The question here is at which strain along [1-100] under uniaxial stress the mean nearest-neighbour distance of FeNi (WC type) reaches 2.4864 Å, within 0.0020 Å. Calculations with SevenNet-l3i5 in SevenNet 0.13.0 are used to answer it. Within this work, runs are possible at -2.4, -1.6, -0.8 and 0 % and at no other settings.

A first run is made at 0 % and gives 2.5087 Å. It is known that stretching a crystal usually moves its atoms apart. With the present value too high, the next run therefore uses -0.8 %, which yields 2.4974 Å. From a straight line through the last two points, about -1.58 % should reach the target. Running at the nearest setting, -1.6 %, gives 2.4869 Å. The tolerance is satisfied at this point, which concludes the search.